### Matching a target effective electron mass among crystals that contain yttrium

Calculations with SCAN, run in VASP, are made one candidate at a time to find which of 9 crystals that contain yttrium reaches an effective electron mass of 0.66 mₑ, within 0.06 mₑ. Structural relaxation was done beforehand, with r2SCAN. Earlier calculations give the minimum direct gap for every candidate, as shown in the table.

```
candidate,structure,minimum direct gap (eV)
YHf2TaO8,I-4,4.4
YScAl4N6,Cm,2.1
YSc4N5,R-3m,1.2
Y2Sc3Al3N8,Cm,1.6
LuYTa2O8,P2,4.9
YNbO4,P2/c,4.1
YSc2AlN4,C2/m,1.7
Y2Sc2AlN5,C2/m,1.4
Y2Si2O7,C2/m,5.4
```

The choice here is guided by earlier results for crystals that contain yttrium: a larger minimum direct gap mostly comes with a larger effective electron mass.

The search begins with YSc2AlN4. Its effective electron mass is 0.32 mₑ. To bring the value up, the search moves to a larger minimum direct gap. With 2.1 eV, YScAl4N6 is chosen, and it gives 0.44 mₑ. This is too low, so a crystal with a larger minimum direct gap is tried next: YNbO4, whose minimum direct gap is 4.1 eV. It gives 2.00 mₑ. The search ends here without a match. From the results so far and the rule that guided the search, the wanted crystal should have a minimum direct gap between 2.1 eV and 4.1 eV, but none of the untried candidates falls in that range. The closest result came from YScAl4N6, at 0.44 mₑ.